This search targets a band gap of 1.07 eV (within 0.01 eV) for ZnTe (wurtzite), varying the biaxial strain in the (0001) plane. All runs use PBE in VASP 6.6.1. Runs can be performed at 0, +0.8, +1.6 and +2.4 %, but not at any intermediate setting.

We start at 0 %, which gives 1.10 eV. A value that is too high at an end setting leaves only one direction open. Moving that way, we try +1.6 % next and find 1.01 eV. A linear estimate from the last two results points to about +0.53 %, so we run at +0.8 % and obtain 1.07 eV. The result falls within the tolerance, and no further runs are needed.